The task is to find, among 14 crystals of 5 elements, one whose effective electron mass is 0.379 mₑ, within 0.040 mₑ. Candidates are calculated one after another with LAK in VASP. These calculations start from structures that had already been relaxed with PBE.

The table below lists the band gap for each candidate, taken from earlier calculations.

| candidate | structure | band gap (eV) |
|---|---|---|
| YScAlGaN4 | P2/m | 1.38 |
| NaLiTaNbO6 | R3 | 3.78 |
| Al3In3Sb2AsP3 | P31m | 0.52 |
| SiGe3C2S2O2 | P1 | 2.37 |
| Cs2SnPbBr3Cl3 | Pm | 1.92 |
| Si2GePbN4O2 | P1 | 2.03 |
| ScAl2GaIn2N6 | Cm | 2.23 |
| Al3In3SbAs2P3 | P31m | 1.05 |
| Y2AlGa3In2N8 | Pm | 1.55 |
| ZrHfSiGeO8 | I-4 | 4.94 |
| Sr4ZrHfTi2O12 | I4/mmm | 2.94 |
| BaSrTiSnO6 | Pmm2 | 3.26 |
| Al2In2Sb2AsP | Pmm2 | 0.73 |
| NaLiTaNbS6 | R3 | 1.25 |

Earlier results for crystals of 5 elements show that those with a larger band gap mostly have a larger effective electron mass. We use this to guide the choice. First up is ScAl2GaIn2N6, which gives 0.251 mₑ. That's too low, so next is a crystal with a larger band gap: Sr4ZrHfTi2O12, at 2.94 eV. It gives 0.756 mₑ. Following a straight line through the last two points, we look for a band gap near 2.41 eV. That leads to SiGe3C2S2O2 (2.37 eV), with a result of 0.447 mₑ. The search ends here without a match. Going by the results so far and the rule that guided the search, the crystal we want should have a band gap between 2.23 eV and 2.37 eV, but none of the untried candidates falls in that range. The closest result came from SiGe3C2S2O2, at 0.447 mₑ.